The volume per atom of ZnSe (zinc blende) depends on the biaxial strain in the (001) plane. Using r2SCAN in VASP, we search for the setting that brings it to 22.367 Å³, within 0.040 Å³. Each run must use one of the following settings: -2, -1, 0, +1 and +2 %.

A first calculation is made at +2 %. The result is 23.116 Å³. It is known that stretching a crystal usually gives it more volume. With the present value too high, the search therefore continues with 0 %, and the result is 22.748 Å³. From the last two runs, a linear estimate gives about −2.1 %. The next run is made at −2 %, the setting closest to it, with the result 22.361 Å³. Since this is within the tolerance, the search is complete.